Locating a crystal with a given ionisation energy among sheets that contain oxygen

Using VASP with PBE+D3(BJ), we calculate the ionisation energy of 10 sheets that contain oxygen, one at a time, looking for a value of 7.813 eV within 0.100 eV.

From previous calculations we already know the mean nearest-neighbour distance of each candidate. These values are collected in the following table.

| candidate | form | mean nearest-neighbour distance (Å) |
|---|---|---|
| Sb2S2O | 2 layers | 2.4219 |
| LiIO4 | 2 layers | 1.8427 |
| IO3 | 2 layers | 1.8692 |
| NbI2O | single layer | 2.3465 |
| SI2O6 | 2 layers | 1.7196 |
| TaVO5 | single layer | 1.7940 |
| NiPtO4 | single layer | 1.9282 |
| SbBrO | 2 layers | 2.5460 |
| Li4I2O | single layer | 2.1804 |
| SnO2 | parallel, O over a deeper O | 2.1182 |

For sheets that contain oxygen, previous calculations suggest that as the mean nearest-neighbour distance rises, the ionisation energy tends to fall. We choose the next candidate on that basis.

We start with TaVO5. Its ionisation energy is calculated to be 8.624 eV. This is too high, so the next candidate should have a larger mean nearest-neighbour distance: IO3, with 1.8692 Å. It gives 7.989 eV. The last two results, joined by a straight line, point to a mean nearest-neighbour distance near 1.8900 Å. We therefore try NiPtO4 (1.9282 Å), the nearest remaining candidate, and obtain 7.336 eV. After three runs, the search stops without a match. Judging by the results so far and the rule that guided the search, the crystal we want should have a mean nearest-neighbour distance between 1.8692 Å and 1.9282 Å, but none of the untried candidates falls in that range. The closest result was that of IO3, at 7.989 eV.